For BaMnSb2 (I4/mmm), I want to know at which shear strain between [110] and [001] the mean nearest-neighbour distance equals 3.054 Å to within 0.001 Å. I run SevenNet with SevenNet-l3i5 at a series of settings to find out. My runs are restricted to 0, +1.8, +3.6 and +5.4 %.

At 0 % I get 3.072 Å. Since the first value, taken at one end of the available settings, was too high, the remaining candidates all lie on a single side. Next comes +1.8 %, and it gives 3.063 Å. Drawing a straight line through the last two results, I estimate the target at roughly +3.6 %. I ran the closest available setting, +3.6 %, and got 3.055 Å. With that, the target of 3.054 Å is met within the tolerance, after three runs in total.

For reference, here are the runs from this report in the order in which I carried them out.

```
strain (%)	mean nearest-neighbour distance (Å)
0	3.072
1.8	3.063
3.6	3.055
```